Selecting from crystals that contain aluminium a crystal with a chosen formation energy

Which of 10 crystals that contain aluminium reaches a formation energy of -0.3149 eV/atom, within 0.0300 eV/atom, is settled by calculation. With SevenNet-l3i5 in SevenNet, the candidates are treated one at a time.

The following table gives, for each candidate, the volume per atom obtained in earlier calculations.

| candidate | structure | volume per atom (Å³) |
|---|---|---|
| AlGa2P2N | Imm2 | 16.9 |
| AlIn6Sb7 | R3 | 35.6 |
| Al4SeCN2 | I-42m | 13.2 |
| AlInTe2 | R-3m | 29.3 |
| Ta2Al3Pt | P6_3/mmc | 15.7 |
| AlNi2Se2 | I4/mmm | 17.0 |
| Sc2AlGaInN5 | C2/m | 10.9 |
| InAlSb2 | R3m | 33.2 |
| AlGaO3 | R3 | 9.9 |
| Al2GaInN4 | P-42m | 12.1 |

The choice is guided by what earlier results show for crystals that contain aluminium: a larger volume per atom usually comes with a higher formation energy.

1. The search starts with InAlSb2. Its formation energy is -0.1322 eV/atom.
2. This is too high, so the next candidate should have a smaller volume per atom: AlInTe2, with a volume per atom of 29.3 Å³. It gives -0.3042 eV/atom.

With this, the crystal that matches the target of -0.3149 eV/atom has been found.